The electron affinity of films that contain tin: looking for a target value

Which of 14 films that contain tin has an electron affinity of 6.630 eV, within 0.100 eV? To find out, the electron affinity was calculated for one candidate after another with PBEsol in VASP 6.6.1.

The mean nearest-neighbour distance of each candidate is already known from earlier calculations and is listed in the table below.

| candidate | crystal structure | film | mean nearest-neighbour distance (Å) |
|---|---|---|---|
| In2SiSnO7(010) | Cm | 4.4 Å | 1.849 |
| SnPb4Se3S2(11-20) | R-3m | 8.5 Å | 2.753 |
| CdSnO3(0001) | R-3 | 15.0 Å | 2.090 |
| ZnSnSb2(110) | – | 9 Å, Sb at the surface | 2.669 |
| TiSnSe4(110) | Imma | 10.4 Å | 2.511 |
| SnS2(110) | I-42d | 8.1 Å | 2.340 |
| MgSnSb2(11-20) | R3m | 4.6 Å | 2.740 |
| SnPb2TeSe2(010) | Imm2 | 9.3 Å | 2.944 |
| TiSnS4(110) | Imma | 7.5 Å | 2.382 |
| GeSnS2(010) | Cm | 7.7 Å | 2.498 |
| SnO2(001) | Pbcn | 7.9 Å | 2.023 |
| Sn3PbO8(100) | Cmmm | 6.8 Å | 2.030 |
| GeSnTeS(11-20) | R3m | 6.2 Å | 2.566 |
| GeSnSb2Te5(010) | Cm | 12.2 Å | 2.829 |

The choice of candidates was guided by earlier results for films that contain tin, in which a larger mean nearest-neighbour distance is mostly accompanied by a smaller electron affinity. The first candidate is SnPb2TeSe2(010), and its electron affinity comes out as 3.870 eV. The value is below the target, so the next candidate has a smaller mean nearest-neighbour distance. This is SnO2(001) (2.023 Å), which gives 6.622 eV. This lies close enough to the target of 6.630 eV, so the search ended with this crystal after two runs.